Dependence of the uniaxial stress of HfTaNb2N4 (C2/m) on strain along [100] under uniaxial stress

The strain along [100] under uniaxial stress at which the uniaxial stress of HfTaNb2N4 (C2/m) reaches 2.066 GPa, within 0.400 GPa, is sought by calculations with PET-OMat-S in UPET 0.3.1. Calculations can be carried out at -2, -1, +1 and +2 % and at no other settings.

The first run, at +2 %, gives 4.207 GPa.

The value obtained so far is too high. Since more stretching needs more tensile stress, −1 % was run next, and −2.224 GPa was obtained.

A straight line through the last two runs reaches the target at about +1.0 %. The nearest available setting, +1 %, gives 2.163 GPa.

With this, 2.066 GPa is reached within the tolerance, and no further setting is tried.